## Setting the volume per atom of Cd3HgSe4 (Pm) by biaxial strain in the (100) plane

This memo tracks a search on Cd3HgSe4 (Pm). The biaxial strain in the (100) plane is varied until the volume per atom is 27.549 Å³ within 0.060 Å³. All runs use PBEsol in GPAW 26.7.0. The calculations cover -3.6, -2.4, -1.2 and 0 %. No other settings are available.

At 0 %, the first calculation gives 28.278 Å³. It is known that stretching a crystal usually gives it more volume. The value is too high, so −1.2 % is the next setting. It gives 27.904 Å³. A straight line through the last two runs reaches the target at about −2.3 %. The nearest available setting is −2.4 %. It gives 27.526 Å³. The result is close enough to 27.549 Å³. The search ends here, after three runs.